### Which share of Ga replaced by Al brings GaIr (CsCl type) to the wanted maximum zone-centre vibration frequency

To find the share of Ga replaced by Al at which the maximum zone-centre vibration frequency of GaIr (CsCl type) comes to 297.5 cm⁻¹ (within 6.0 cm⁻¹), I did a series of PBEsol calculations with VASP 6.6.1. The setup allows runs at 0, 25, 50, 75 and 100 %, but not at any other setting.

I started at 100 %, which gave 347.7 cm⁻¹. After the first result came back too high at an end of the range, the search could only go one way. 75 % was next in line and returned 338.3 cm⁻¹. Since the last step moved toward the target without reaching it, I continued to 25 % and got 298.6 cm⁻¹. This lands close enough to the target of 297.5 cm⁻¹, and the search ended after three runs.